We have 15 crystals of space group I4mm that contain arsenic to choose from. We want one with a density of 7.76 g/cm³, give or take 0.20 g/cm³. Each candidate is calculated in turn with MACE-MPA-0 in MACE. Each candidate comes with a known mean atomic mass, listed here:

```
candidate     mean atomic mass (u)
ScGaInAs3                    75.71
GaMoAs                       80.20
Ba2Pd4SbAsP2                 95.90
KFe2BiAs                     86.94
Ca4SbAs                      59.50
BaNi2SbAs                    90.28
BaNi2AsP                     72.12
Ca4BiAsO                     65.74
BaNi2BiAs                   107.72
La4Zn8AsP3C4                 64.73
La4Zn8As3PC4                 69.12
Ca4AsPO                      40.32
CeGaNi2As                    80.43
SrPd2AsP                     81.27
CaRu2AsP                     69.62
```

Earlier results for crystals of space group I4mm that contain arsenic show that those with a higher mean atomic mass mostly have a higher density. We use this to guide the choice. First up is Ca4SbAs, with a density of 3.30 g/cm³. Too low. The next candidate should have a higher mean atomic mass. We choose BaNi2BiAs, whose mean atomic mass is 107.72 u, and get 7.79 g/cm³. The search is over after two runs: this crystal is the one we were looking for.